## Ionisation energy among films that contain antimony

Search among 11 films that contain antimony for an ionisation energy of 2.87 eV, within 0.05 eV. Each ionisation energy is calculated separately, with PBEsol in Quantum ESPRESSO 7.5.

Each candidate has a known mean nearest-neighbour distance from earlier work. The values are these:

| candidate | crystal structure | film | mean nearest-neighbour distance (Å) |
|---|---|---|---|
| GaIn2SbAs2(11-20) | P3m1 | 6.5 Å | 2.58 |
| In2SbN(11-20) | R3m | 3.9 Å | 2.25 |
| In2SbP(11-20) | P3m1 | 8.7 Å | 2.59 |
| SrCuSb(11-20) | P6_3/mmc | 4.5 Å | 2.67 |
| Al3Sb2As(010) | Imm2 | 6.4 Å | 2.54 |
| In5Sb3P2(100) | Imm2 | 8.9 Å | 2.62 |
| Al3B5Sb2N10(11-20) | – | 7 Å, Sb at the surface | 1.62 |
| B5Sb2AsP2(11-20) | R3m | 6.9 Å | 2.00 |
| Ba2AgSb(110) | Heusler | 11.6 Å | 3.44 |
| Ca2SbCl(11-20) | P3m1 | 9.2 Å | 2.81 |
| B3Sb2As(100) | Imm2 | 7.2 Å | 2.10 |

Earlier data on films that contain antimony help here. Those with a larger mean nearest-neighbour distance tend to have a lower ionisation energy. So the mean nearest-neighbour distance points to the next candidate. First candidate: GaIn2SbAs2(11-20), giving 4.85 eV. Since the result is too high, the next candidate has a larger mean nearest-neighbour distance. This is Ba2AgSb(110), with 3.44 Å. Its result: 2.85 eV. This crystal matches the target 2.87 eV. The search stops after two runs.